This entry determines, by calculations with PET-MAD-S 1.6+D3(BJ) in UPET 0.3.1, the biaxial strain in the (110) plane that brings the maximum zone-centre phonon frequency without LO shift of CsCaCl3 (cubic perovskite) to 342.6 cm⁻¹ within 3.0 cm⁻¹. Runs can be performed only at -3, -1.5, 0, +1.5 and +3 %.

The first calculation, at +3 %, yields 277.3 cm⁻¹. The search began at the end of the range. That first value was too low. So the remaining settings all lie on one side. Next comes +1.5 %, which gives 281.0 cm⁻¹. The previous step moved towards the target without reaching it. Continuing to 0 % yields 283.8 cm⁻¹. The last step went the right way but not far enough, so the next run is at -3 %, further on. It gives 342.5 cm⁻¹. This falls within the tolerance of the target, so the search ends.